The question is which of 12 crystals with the bcc structure has a Fermi velocity of 15.155 ×10⁵ m/s, within 0.400 ×10⁵ m/s. It is answered by calculating the Fermi velocity of the candidates one by one, with LDA in CP2K 2026.2. Earlier calculations have provided the volume per atom of all candidates. They are collected in the following table.

| candidate | volume per atom (Å³) |
|---|---|
| K | 67.1 |
| Ag | 16.4 |
| Fe | 10.6 |
| Ti | 16.0 |
| Bi | 29.8 |
| Na | 34.8 |
| As | 17.9 |
| V | 12.5 |
| In | 25.1 |
| Cr | 10.8 |
| Mo | 15.1 |
| Sb | 26.0 |

For crystals with the bcc structure, the volume per atom and the Fermi velocity have mostly risen together in earlier results: a larger volume per atom went with a higher Fermi velocity. The next candidate is chosen on this basis.

1. The search is started with Ag. Its Fermi velocity comes out as 14.031 ×10⁵ m/s.
2. A larger volume per atom should bring the value up, so As is chosen, with 17.9 Å³. Its result is 15.026 ×10⁵ m/s.

This crystal is therefore the one that was looked for, and the search is complete.